# A target transverse speed of sound among crystals of four elements

We want a crystal among 11 crystals of four elements whose transverse speed of sound is 1.47 km/s to within 0.09 km/s. Each candidate is calculated separately with PBEsol in the unnamed plane-wave code. Known volumes per atom from earlier calculations, one per candidate:

| candidate | volume per atom (Å³) |
|---|---|
| Ac4Br3ClO4 (I4mm) | 22.1 |
| Hf2CrCN2 (P3m1) | 10.7 |
| Mg2AlCuTe4 (I-42m) | 29.9 |
| InB2SbP2 (P3m1) | 17.9 |
| Cu3AsSe3S (R3m) | 20.2 |
| Ni5Cu4Pd3Sn4 (Pmmm) | 13.7 |
| MgCdHg3Se5 (Imm2) | 28.1 |
| NbVCO (P3m1) | 9.9 |
| YScAg2S4 (Cmm2) | 19.7 |
| Hf2TaNbC4 (P4/mmm) | 11.5 |
| Mg2TiSiO6 (R3) | 9.5 |

Earlier results for crystals of four elements show that those with a larger volume per atom mostly have a lower transverse speed of sound. This guides the choice.

YScAg2S4 is calculated first and gives 2.66 km/s. This is too high, so the next candidate has a larger volume per atom: MgCdHg3Se5, at 28.1 Å³. It gives 1.47 km/s. After two runs, MgCdHg3Se5 reaches 1.47 km/s, close enough to 1.47 km/s.